Target: a pressure of -2.3 GPa (tolerance 0.3 GPa) for Zn (Pm-3m), adjusted through the volume per atom. Method: RPBE, VASP 6.6.1. The computed settings are restricted to 16.855, 17.622, 18.388, 19.154, 19.92, 20.686 and 21.453 Å³.

Starting at 21.453 Å³, the calculation gives -3.1 GPa.

Because a smaller volume means a higher pressure and the present value is too low, setting 19.92 Å³ was taken next. It gave -1.2 GPa.

From a straight line through the previous two runs, the target is expected at about 20.81 Å³. The next run was therefore made at 20.686 Å³ and gives -2.3 GPa.

The result agrees with the target of -2.3 GPa within the tolerance, so no further runs were made.